# Searching crystals of space group P4/mmm that contain palladium for a wanted maximum zone-centre phonon frequency without LO shift

The task is to find a crystal with a maximum zone-centre phonon frequency without LO shift of 265.0 cm⁻¹ among 8 crystals of space group P4/mmm that contain palladium. A result within 2.0 cm⁻¹ counts. We run PBEsol in Quantum ESPRESSO 7.5, one candidate at a time. From earlier calculations, we have the following values of mean nearest-neighbour distance.

```
candidate  mean nearest-neighbour distance (Å)
Ag2PdBr4                                 2.597
FePd3                                    2.634
K2PdBr4                                  2.705
NiPd                                     2.590
FePd                                     2.647
VPd                                      2.653
PdPt                                     2.751
Zr2ZnPd                                  2.855
```

Here a rule from crystals of space group P4/mmm that contain palladium helps. As the mean nearest-neighbour distance goes up, the maximum zone-centre phonon frequency without LO shift mostly goes down in these crystals. We choose accordingly.

We start with Ag2PdBr4. The result is 275.9 cm⁻¹.

Too high, so the next pick has a larger mean nearest-neighbour distance. That is FePd, at 2.647 Å, and it comes out at 253.7 cm⁻¹.

Draw a straight line through the last two results. It puts the target at a mean nearest-neighbour distance of about 2.622 Å. Of the candidates left, FePd3 comes nearest, at 2.634 Å. It gives 265.2 cm⁻¹.

This crystal is the one we were looking for.